Using CP2K 2026.2 with PBE+D3, I looked for the strain along [001] under uniaxial stress at which the volume per atom of La2LuAlO6 (C2/m) came to 12.944 Å³, allowing a deviation of 0.007 Å³. I was limited to runs at -1.6, -0.8, 0, +0.8 and +1.6 %, so no intermediate settings were tried.

My first run was at +0.8 %. It gave 12.903 Å³. With the result too low, I used the fact that stretching a crystal usually gives it more volume to pick the side of the next step. +1.6 % gave 12.942 Å³. With that run inside the tolerance, the search was complete after two runs.